Let's search 12 crystals of space group C2/c for one whose formation energy comes to -2.77 eV/atom, within 0.10 eV/atom, calculating one candidate at a time with MACE-MPA-0 in MACE 0.3.16. Here is the mean nearest-neighbour distance for every candidate, taken from earlier calculations:

| candidate | mean nearest-neighbour distance (Å) |
|---|---|
| ZnGeO3 | 1.81 |
| Cr2Cl5 | 2.38 |
| Cs4SnO4 | 2.42 |
| NiPd3 | 2.66 |
| PdP2 | 2.27 |
| LiTaO3 | 1.98 |
| PtP2 | 2.26 |
| Y2Ge2O7 | 1.86 |
| NiP2 | 2.20 |
| YScSi2O7 | 1.74 |
| SrCuPbO3 | 2.18 |
| NaGaSi2O6 | 1.74 |

So for crystals of space group C2/c, earlier results say the mean nearest-neighbour distance and the formation energy mostly rise together. A larger mean nearest-neighbour distance tends to mean a higher formation energy, and we pick on that basis.

Our first calculation is for PdP2, which comes to -0.44 eV/atom. The result exceeds the target, and the search turns to a smaller mean nearest-neighbour distance. The choice is YScSi2O7, at 1.74 Å, which yields -3.35 eV/atom. A straight line through the last two results puts the target at a mean nearest-neighbour distance of about 1.85 Å. Of the candidates left, Y2Ge2O7 is nearest, at 1.86 Å, and gives -2.77 eV/atom. Here we have it: this crystal is the one we wanted.